**Pressure required for a target mean nearest-neighbour distance in FeCo (CsCl type)**

For FeCo (CsCl type), runs with PBEsol in GPAW were used to locate the pressure that gives a mean nearest-neighbour distance of 2.412 Å ± 0.002 Å. Results exist for the settings 0, 3, 6 and 12 GPa only. Intermediate settings were not computed.

The first run, at 12 GPa, gives 2.393 Å. As pressure usually brings the atoms closer together, and the value obtained so far was too low, the search continued with 3 GPa. The result was 2.423 Å. A straight line through the last two runs reaches the target at about 6.3 GPa. The nearest available setting is 6 GPa, which gives 2.412 Å. This value lies within the tolerance of the target, and the search stops after three runs.